The aim is to find the biaxial strain in the (0001) plane at which the minimum direct gap of WMoS4 (R3m) reaches 1.74 eV, to within 0.03 eV. This is determined from calculations with LDA in SIESTA. Before these calculations, the structures had been relaxed using PBE+D3(BJ). Calculations are available only at -2.4, -1.2, 0, +1.2 and +2.4 %.

The initial calculation, at 0 %, returns 1.60 eV. The result falls short of the target, and a second point is needed to see which way to go. At -2.4 % the value is 1.91 eV. A linear estimate from the last two runs puts the target at roughly -1.1 %. The closest setting available is -1.2 %, and it gives 1.75 eV. That is close enough to the target of 1.74 eV, and the search stops after three runs.